Here the question is which of 11 crystals that contain vanadium reaches a density of 8.0 g/cm³, within 0.3 g/cm³. The candidates are calculated with SevenNet-0 in SevenNet 0.13.0, one at a time.

The following table lists the candidates together with their mean atomic mass, which is already known.

| candidate | structure | mean atomic mass (u) |
|---|---|---|
| Hf2V2Si3Ge | Pm | 76.97 |
| Ba3VGa3Si2O14 | P321 | 41.40 |
| VHI | P6_3/mmc | 59.62 |
| V3Fe | Fm-3m | 52.17 |
| HfVN2 | Pmmm | 64.36 |
| Ta2NbVC2 | P3m1 | 88.30 |
| KVCuN2 | P-4m2 | 36.32 |
| Na2V3Cl8 | R-3m | 37.11 |
| VWN2 | P-6m2 | 65.70 |
| V4GaS8 | F-43m | 40.77 |
| HfTi2VO8 | Cm | 37.76 |

Among crystals that contain vanadium, earlier results show a general pattern: where the mean atomic mass is higher, the density is mostly higher as well. This helps guide the search.

The first candidate is HfTi2VO8, with a density of 4.9 g/cm³. That is too low, so the next candidate should have a higher mean atomic mass: V3Fe, at 52.17 u. It gives 7.0 g/cm³. Joining the last two results with a straight line points to a mean atomic mass near 59.03 u. The closest remaining candidate is VHI, at 59.62 u, which yields 4.3 g/cm³. Contrary to the rule of thumb, VHI takes us further from the target. This shows that the mean atomic mass is not the only thing that matters, and we go on. As the value falls short of the target, a crystal with a higher mean atomic mass is chosen next. This is Hf2V2Si3Ge, at 76.97 u, and the result is 8.2 g/cm³. That is close enough to 8.0 g/cm³, and the search ends with this crystal.